Which of 13 crystals of four elements has an effective hole mass of 0.24 mₑ, within 0.04 mₑ? I worked through them one at a time with LDA calculations in CP2K.

Earlier calculations give the band gap of each candidate, listed in the table below.

```
candidate           band gap (eV)
Al5GaAsP5 (Pmm2)            1.334
Sc2AlInN4 (Cmmm)            0.765
Mg2SiSnN4 (I-4)             2.560
Mg3Cd3Se2S4 (P3m1)          1.452
TiCd2SnO6 (R3)              2.229
Mg2CdSn5Se8 (Pm)            0.518
ScZnGaO4 (R3m)              2.405
Ca3MgC4N8 (R-3m)            3.378
Y2ScInN4 (P2/m)             0.635
ScGeBiTe4 (R3m)             0.478
AlGa2In2As5 (Cm)            0.300
ScAl2InN4 (P3m1)            1.686
Zn4TeSe2S (I-42m)           1.297
```

I chose the next candidate using a trend from earlier results: for crystals of four elements, a larger band gap mostly means a larger effective hole mass.

I began with Mg2SiSnN4. Its effective hole mass comes out at 1.06 mₑ. Since the value is too high, the next choice is Zn4TeSe2S, whose band gap is smaller at 1.297 eV. The result is 0.25 mₑ. That matches 0.24 mₑ, so this is the crystal I was after, found in two runs.